Looking for the biaxial strain in the (0001) plane that gives ScAlN2 (P3m1) a mean nearest-neighbour distance of 1.951 Å (within 0.001 Å). Using PET-OMAD-S in UPET. The available settings are -1.2, 0, +1.2 and +2.4 %. Nothing in between can be run.

Started at -1.2 %. Result: 1.935 Å. Value too low at this point. Stretching a crystal usually moves its atoms apart, so we try +1.2 % next. The run gives 1.946 Å.

From a straight line through the last two results: about +2.3 %. Nearest setting, +2.4 %, gives 1.951 Å. This is within the tolerance of the target. The search ends.